# A target maximum zone-centre phonon frequency without LO shift and where to find it among crystals that contain thorium

We want a crystal with a maximum zone-centre phonon frequency without LO shift of 115.9 cm⁻¹, give or take 20.0 cm⁻¹, from a set of 13 crystals that contain thorium. Each candidate gets its own PBEsol calculation in the unnamed code.

Here is the volume per atom of each candidate, from earlier calculations.

```
candidate,structure,volume per atom (Å³)
ThRu3Si2,P6/mmm,16.09
ThB2C,R-3m,12.09
ThSbTe,P4/nmm,28.87
ThPd,Pnma,23.54
ThS2,Pnma,21.66
Th2In,I4/mcm,29.36
Th2Au,I4/mcm,26.76
ThGaSi,I-4m2,20.79
ThO2,rutile,16.94
ThAu2,P6/mmm,21.93
ThRu2Pb2,I4/mmm,22.37
ThCu2Ge2,I4/mmm,17.13
ThFe2,cubic Laves,15.83
```

For crystals that contain thorium, the volume per atom and the maximum zone-centre phonon frequency without LO shift have mostly moved in opposite directions in earlier results. So we pick candidates with that in mind.

Candidate one is ThPd, which gives 139.8 cm⁻¹.

The last result sits above the target. Next comes Th2Au, with its larger volume per atom of 26.76 Å³, and it gives 127.8 cm⁻¹.

This crystal meets the target, and we stop.